### Finding a crystal with a given volume per atom among crystals of space group P4mm

Here the task was to find, among 10 crystals of space group P4mm, a crystal with a volume per atom of 14.04 Å³ (tolerance 0.50 Å³). We worked through them one by one with PBE calculations in VASP. What we knew going in was the mean atomic mass of each candidate, shown below.

```
candidate     mean atomic mass (u)
ZrPbS3                        78.9
Al3CoPtIr                     87.9
Zr2HfTiN4                     58.1
Hf2Zn3Rh3                    107.7
Zn2SnSbP                      80.4
Mn3CoNiPd                     64.8
SrCaTiRuO6                    37.3
Sr2Pd4BiAs2P                  99.1
Ta4AsBr                      146.4
IrRuSiGe                      98.5
```

Earlier work on crystals of space group P4mm had shown that a higher mean atomic mass mostly meant a larger volume per atom, so we chose accordingly.

The first candidate was Hf2Zn3Rh3, and its volume per atom came out as 15.99 Å³. That was too high, so the next crystal had a lower mean atomic mass. It was IrRuSiGe, with 98.5 u, and it gave 13.85 Å³. That matched 14.04 Å³, which made this the crystal we had been after.